Target: a maximum zone-centre phonon frequency without LO shift of 555.18 cm⁻¹, within 20.00 cm⁻¹. Candidates: 12 crystals of space group F-43m. Each is calculated in turn with PBE in GPAW 26.7.0. Known values of the mean nearest-neighbour distance from earlier calculations are listed for all candidates.

```
candidate,mean nearest-neighbour distance (Å)
BaBIF4,2.00
Na2InTl,3.26
TiAlCoMo,2.66
CsRbVF6,2.17
TaAlWMo,2.76
LaMgAlAu,3.12
TiNiWMo,2.68
Li2InTl,3.03
Mg2AuGe,2.92
K2InTl,3.53
Mg2CuGe,2.84
Li2GaPt,2.64
```

For crystals of space group F-43m, earlier results link the mean nearest-neighbour distance to the maximum zone-centre phonon frequency without LO shift. A larger mean nearest-neighbour distance mostly means a lower maximum zone-centre phonon frequency without LO shift. Candidates are chosen accordingly. The first candidate is TiAlCoMo. Its maximum zone-centre phonon frequency without LO shift comes out as 320.16 cm⁻¹. Too low. The next pick is CsRbVF6, whose mean nearest-neighbour distance is smaller, at 2.17 Å. It gives 560.12 cm⁻¹. Its value meets the target of 555.18 cm⁻¹ within the tolerance. The search stops with this crystal.